A wanted volume per atom among crystals of three elements

Which of these 17 crystals of three elements has a volume per atom of 15.69 Å³, within 0.60 Å³? I calculate the volume per atom one candidate at a time, with PBE in GPAW.

I already have the mean atomic mass for each candidate. It is listed here:

```
candidate	structure	mean atomic mass (u)
Ni3Cu3Sn2	R-3m	76
Sn2PN	R-3m	71
GaInPt	half-Heusler	127
NbWSb2	P-6m2	130
ScVSi4	F222	35
ZnAuGe2	Pmn2_1	102
ZrSi3Ge4	Cm	58
TiAlW	P-6m2	86
Si5GeSn2	Pm	56
ScH2F	P4/mmm	16
Na2WSe4	spinel	78
CaMgF4	Pmmn	23
CuAu3Sb4	P2/m	143
CoNiSi4	I4_1/amd	38
YSc2Sb3	Immm	91
K2PdH4	I4/mmm	27
Si2SnO6	C2/c	30
```

I rely on a trend seen in earlier results for crystals of three elements: a higher mean atomic mass usually means a larger volume per atom. I start with GaInPt. Its volume per atom comes out at 20.42 Å³. That is above the target. Next is YSc2Sb3, with a lower mean atomic mass of 91 u. Result: 26.86 Å³. The result for YSc2Sb3 moved away from the target, against the rule of thumb. So the mean atomic mass is not all that counts. I continue. With the result too high, the next choice is ScH2F, which has a lower mean atomic mass (16 u). The calculation gives 15.34 Å³. The search ends with ScH2F: 15.34 Å³.